Dependence of the transverse strain of Al2Ni4BiSb (Pm) on strain along [001] under uniaxial stress

The aim is to find the strain along [001] under uniaxial stress at which the transverse strain of Al2Ni4BiSb (Pm) reaches 0.38 %, within 0.03 %. This is determined by calculations with AM05 in SIESTA 5.4.2. Runs can be carried out at -1, -0.5, +0.5 and +1 % and at no other settings.

The first run, at -0.5 %, gave 0.17 %.

It is known that a crystal that is stretched in one direction usually shrinks across it. Because the current value is too low, -1 % was chosen next, and it yielded 0.36 %. The required value of 0.38 % is reproduced within the tolerance. No further settings were tried.